Among 11 crystals that contain molybdenum, one with a longitudinal speed of sound of 5.14 km/s within 0.10 km/s is the goal. We compute the longitudinal speed of sound candidate by candidate with SevenNet-0 in SevenNet. For every candidate, the mean atomic mass is available beforehand and appears in the table below.

```
candidate   structure  mean atomic mass (u)
TiMo2CN2        P-6m2                 46.63
TaMoN2           Imm2                 76.23
CrMoN2           R-3m                 43.99
Ca2FeMoSi2      P-4m2                 48.02
W5Mo3              P2                150.88
ReW2Mo           Ama2                162.46
AgMo7           Im-3m                 97.44
WMoO6          P4/mmm                 46.97
Nb3Pt2Mo3         R32                119.59
Nb2Fe3Mo         R-3m                 74.88
NbW2Mo           P2/m                139.13
```

Earlier results indicate that, within crystals that contain molybdenum, the longitudinal speed of sound is mostly lower where the mean atomic mass is higher. This trend guides the selection. The first candidate is TaMoN2, and its longitudinal speed of sound is 6.26 km/s. Too high, so we pick a crystal with a higher mean atomic mass. The choice is Nb3Pt2Mo3, at 119.59 u, which gives 4.91 km/s. That is too low, so the next candidate has a lower mean atomic mass: AgMo7, at 97.44 u. It gives 5.09 km/s. This meets the target of 5.14 km/s, so this crystal is the one sought.